## Search for the thickness of a film with (101) faces that gives W2B (I4/mcm) the wanted work function

Using SIESTA with AM05, a series of runs for W2B (I4/mcm) was made to locate the thickness of a film with (101) faces that gives a work function of 3.895 eV to within 0.020 eV. For every crystal, the structure entering these calculations had first been relaxed with r2SCAN. Runs are restricted to 3.6, 5.4, 7.2 and 9 Å.

The search begins at 7.2 Å, where the result is 4.013 eV. A second run at 3.6 Å is needed, since the first value lies above the target and says nothing about the direction. It returns 3.631 eV. A run at 5.4 Å, between 3.6 Å and 7.2 Å, whose results enclose the target, gives 3.900 eV. That is close enough to 3.895 eV, and the search concludes after three runs.

The table below collects every run from the preceding text, in the order of execution.

| thickness (Å) | work function (eV) |
|---|---|
| 7.2 | 4.013 |
| 3.6 | 3.631 |
| 5.4 | 3.900 |